Which of 10 crystals that contain rubidium has a band gap of 3.79 eV, to within 0.10 eV? The band gap is calculated for one candidate after another with SCAN in VASP. Relaxation of the structures had been done with r2SCAN before this step. Each candidate comes with a known mean atomic mass, listed here.

| candidate | mean atomic mass (u) |
|---|---|
| CsRb3As4O8 (Pm) | 51.1 |
| RbCuO (I4/mmm) | 55.0 |
| RbGaS2 (C2/c) | 54.8 |
| Rb2KAsClF5 (I4mm) | 41.5 |
| CsRbPdCl6 (F-43m) | 59.7 |
| Rb3SbBr6 (Fm-3m) | 85.8 |
| RbAu5 (P6/mmm) | 178.4 |
| Rb2KAsCl5F (I4mm) | 48.1 |
| Rb3Ag3As2 (R-3m) | 91.2 |
| Rb2KAsCl3F3 (Fmm2) | 44.8 |

For crystals that contain rubidium, earlier results indicate that band gap mostly falls where mean atomic mass is higher. The search uses this to pick candidates.

The search begins with RbGaS2, which gives 3.54 eV. Too low. Next is Rb2KAsCl5F, whose mean atomic mass of 48.1 u is lower, with a result of 3.77 eV. The search is complete after two runs, since this crystal meets the target.